# Dependence of the lattice parameter a of LuN (rock salt) on the share of Lu replaced by La and choice of a working point

Target: a lattice parameter a of 5.26 Å for LuN (rock salt), within 0.03 Å, reached by adjusting the share of Lu replaced by La. Method: PET-OMat-S+D3(BJ), in UPET. We can perform runs at 0, 25, 50, 75 and 100 %, but at no other settings.

Starting at 25 %, the result is 4.88 Å. The result falls short of the target. With only one run the direction is unclear, so 0 % is tried as a second point and gives 4.71 Å. The last two runs, joined by a straight line, point to roughly 81 %. The closest setting that can be used is 75 %, and it yields 5.15 Å. Assuming a straight-line dependence through the last two runs, the target would be met at about 94 %. At 100 %, the nearest available setting, the result is 5.26 Å. The deviation from the target is now within the tolerance. The search therefore ends after four runs.